We seek the biaxial strain in the (10-10) plane for which the calculated density of AlInO3 (P6_3/mmc) equals 5.85 g/cm³ within 0.01 g/cm³. All runs use LDA in VASP 6.6.1. The setting can take only the values -1, 0, +1 and +2 %, and each run uses one of these.

A first calculation at 0 % gives 5.91 g/cm³. So far the value is too high. It is known that stretching a crystal usually lowers its density. The search therefore moves to +1 %, with the result 5.85 g/cm³. This agrees with the target of 5.85 g/cm³ to within the tolerance, which ends the search after two runs.